## A search over crystals of three elements for a set minimum optical phonon frequency

This example searches among 11 crystals of three elements. The goal is a minimum optical phonon frequency of 122 cm⁻¹, within 4 cm⁻¹. Each run calculates one candidate with PET-OMAD-S+D3(BJ) in UPET 0.3.1.

Start with what is known. Earlier calculations give the following volumes per atom for the candidates.

| candidate | structure | volume per atom (Å³) |
|---|---|---|
| NaLiCl2 | P4/mmm | 18.44 |
| Sc5AlN6 | P-6m2 | 12.37 |
| MgSnN2 | R3m | 13.75 |
| Zn6Se5S | Cm | 21.13 |
| Zn4Te3Se | Pmm2 | 25.57 |
| Al4GaP5 | Imm2 | 19.88 |
| YAlO3 | P3m1 | 11.44 |
| Hf2SiN4 | I-42d | 11.90 |
| CsAsF6 | R-3m | 17.25 |
| YSc2N3 | P-3m1 | 11.87 |
| Si2SnC3 | P3m1 | 11.91 |

Among crystals of three elements, a larger volume per atom mostly goes with a lower minimum optical phonon frequency. This is known from earlier results, and it guides our choice.

The first candidate is Zn4Te3Se. Its minimum optical phonon frequency comes out as 46 cm⁻¹.

The value falls short of the target. Next is CsAsF6, with a smaller volume per atom, namely 17.25 Å³. The calculation gives 14 cm⁻¹.

The value for CsAsF6 went away from the target. The volume per atom is clearly not the only factor. The search continues. We are too low. A crystal with a smaller volume per atom should help. YAlO3 has 11.44 Å³ and gives 146 cm⁻¹.

A straight line through the last two results puts the target at a volume per atom of about 12.50 Å³. Of the crystals left, Sc5AlN6 comes nearest, with 12.37 Å³. It gives 139 cm⁻¹.

By a linear estimate, the target needs a volume per atom of about 14.63 Å³. The nearest crystal left is MgSnN2, with 13.75 Å³. Its value is 120 cm⁻¹.

This is the crystal sought. We found it after five runs.